# Matching a target band gap within crystals that contain nitrogen

I search 13 crystals that contain nitrogen for a band gap of 2.5 eV ± 0.1 eV, calculating one candidate after another with mBJ in VASP 6.6.1. The crystal structures were relaxed beforehand with PBEsol.

Below, I list the known mean atomic mass of every candidate.

| candidate | mean atomic mass (u) |
|---|---|
| Si3Ge3N8 (P-6) | 29.59 |
| YSc2Ga2N5 (R-3m) | 38.83 |
| ScAl6GaN8 (C2/m) | 24.29 |
| BC2N (P222_1) | 12.21 |
| YScAlN3 (Imm2) | 33.81 |
| YAl5N6 (P2/m) | 25.65 |
| ScAl2GaN4 (P2/m) | 28.08 |
| YSc2In2N5 (R-3m) | 47.85 |
| YScGaN3 (Imm2) | 40.93 |
| CdGeN2 (R-3m) | 53.26 |
| ScAl2InN4 (R-3m) | 33.72 |
| Sc2Al3GaN6 (Cm) | 27.05 |
| InB2SbN2 (Cm) | 47.70 |

Guide for the choice: in earlier results for crystals that contain nitrogen, crystals with a higher mean atomic mass have mostly had a smaller band gap.

The first candidate is CdGeN2, and its band gap comes out as 1.3 eV. Below the target, so the next candidate should have a lower mean atomic mass. YSc2Ga2N5, at 38.83 u, gives 1.9 eV. Drawing a straight line through the last two points, I expect the target at a mean atomic mass of roughly 24.40 u. I pick ScAl6GaN8 (24.29 u) and get 3.7 eV. From a straight line through the two latest results, the target lies near a mean atomic mass of 33.98 u. YScAlN3, with 33.81 u, is closest and gives 1.5 eV. Fitting a straight line to the last two results gives a mean atomic mass of about 29.48 u. The nearest candidate left is Si3Ge3N8, at 29.59 u, which gives 4.5 eV. A straight line through the last two results puts the target at a mean atomic mass of about 32.40 u. Of those left, ScAl2InN4 comes nearest (33.72 u), and it gives 2.5 eV. That puts it within the tolerance of the target, so this is the crystal sought, found after six runs.